Which of 10 selenium vacancies in crystals that contain selenium has a defect formation energy of 2.329 eV, within 0.060 eV? The defect formation energy is calculated with PBE+D3(BJ) in VASP, one candidate at a time.

Earlier calculations give the following maximum shifts of a host atom for the candidates.

```
candidate   crystal structure                                                                                 defect  max. shift of a host atom (Å)
WMoSe4                  P-6m2  Se vacancy (next to 3 Mo), −1.6% biaxial strain in the (0001) plane, cell of 23 atoms                           0.06
Sb2TeSeS                  R3m                                                           Se vacancy, cell of 34 atoms                           0.33
Sb2Se3                   Pnma                                             Se vacancy (3-fold site), cell of 39 atoms                           0.64
Ga2In2Se3S               P3m1                                             Se vacancy (site 3 of 3), cell of 31 atoms                           0.15
InSe                    P-6m2                                             Se vacancy (site 1 of 2), cell of 31 atoms                           0.28
Mo2TeSe2S                P3m1   Se vacancy (site 1 of 2), +1.6% biaxial strain in the (0001) plane, cell of 23 atoms                           0.07
GeSn3Se8                 P2/m                                             Se vacancy (site 1 of 4), cell of 23 atoms                           0.64
WSeS                    P-3m1                                                           Se vacancy, cell of 23 atoms                           0.08
Hf2TeSe2S                P3m1                                             Se vacancy (site 1 of 2), cell of 23 atoms                           0.04
Mo2Se3S                  P3m1                                             Se vacancy (site 2 of 3), cell of 23 atoms                           0.06
```

In earlier results for selenium vacancies in crystals that contain selenium, maximum shifts of a host atom and defect formation energies mostly move in opposite directions: a larger maximum shift of a host atom, a lower defect formation energy. The selection follows this trend.

Starting with the Se vacancy in WMoSe4, the defect formation energy comes out at 2.937 eV.

Above the target. Next is the Se vacancy in InSe, whose maximum shift of a host atom is larger at 0.28 Å, with a result of 2.328 eV.

The crystal fits the target 2.329 eV. The search is finished.